It is asked at which biaxial strain in the (0001) plane the volume per atom of NaRhO2 (R-3m) reaches 10.33 Å³, within 0.03 Å³. The question is answered by calculations with WC in SIESTA 5.4.2. The settings open to calculation are restricted to -4.5, -3, -1.5 and 0 %.

A value of 10.86 Å³ results from the first run, at 0 %. The value obtained so far is too high. Since stretching a crystal usually gives it more volume, the next run is made at -1.5 %, which gives 10.68 Å³. If the last two runs are joined by a straight line, the target is reached at about -4.4 %. The nearest setting that can be used is -4.5 %, where the value is 10.34 Å³. Since this falls within the tolerance, the search is complete, three runs having been made.